## A target band gap among crystals that contain aluminium

Which of these 11 crystals that contain aluminium has a band gap of 5.2 eV, within 0.2 eV? We find out by calculating one candidate after another with SCAN in VASP 6.6.1. Structure relaxation was done separately, with LDA.

The mean atomic mass of every candidate is already known:

```
candidate          mean atomic mass (u)
AlPtPb (Imma)                       143
GaAl3As4 (Cm)                        56
Al3BP4 (R3m)                         27
Al3BAs4 (R3m)                        49
Y2AlGa2InN6 (P1)                     45
Ti4AlGeC2 (P-6m2)                    39
ScAlMgO4 (Imma)                      23
AlBSbAs (R3m)                        59
InAlSb2 (Ima2)                       96
Al3BN4 (P3m1)                        18
Ga3AlAs4 (Cm)                        67
```

In earlier results for crystals that contain aluminium, mean atomic mass and band gap mostly move in opposite directions: a higher mean atomic mass, a smaller band gap. That tells us where to look.

Ti4AlGeC2 first. Its band gap is 0.0 eV.

Since that is too low, we pick a crystal with a lower mean atomic mass, namely Al3BN4 at 18 u. It gives 5.1 eV.

That matches the target of 5.2 eV, so this crystal is the one, found after two runs.